Ga2SbP (P3m1): solving for the biaxial strain in the (0001) plane that yields a given density

The question here is at which biaxial strain in the (0001) plane the density of Ga2SbP (P3m1) reaches 4.883 g/cm³, within 0.020 g/cm³. We answer it with PBE calculations in VASP 6.6.1. The set of settings that can be run is fixed to -2, -1, 0, +1 and +2 %.

We start at 0 % and get 4.802 g/cm³. Running −2 % next gives 4.963 g/cm³. This setting was chosen because the value was too low and stretching a crystal usually lowers its density. The last two results, joined by a straight line, point to about −1.0 %. Running at the nearest available setting, −1 %, gives 4.882 g/cm³. This is within the tolerance of the target, so the search stops here.